This search looks for the pressure at which the density of states near the Fermi level of Pd (fcc) comes to 2.26 states/eV per atom, within 0.01 states/eV per atom, using PBEsol in FLEUR MaX-R8.1. All calculations use structures relaxed beforehand with PBE. The available runs cover 0, 5, 10 and 20 GPa and no other settings.

A first run at 5 GPa returns 2.19 states/eV per atom. The value lies below the target. A single run gives no direction, so we try 20 GPa next and obtain 2.04 states/eV per atom. A linear estimate from the last two runs puts the target near -2.0 GPa. We run at 0 GPa, the closest available setting, and obtain 2.26 states/eV per atom. This lies within the tolerance of the target, so the search ends here.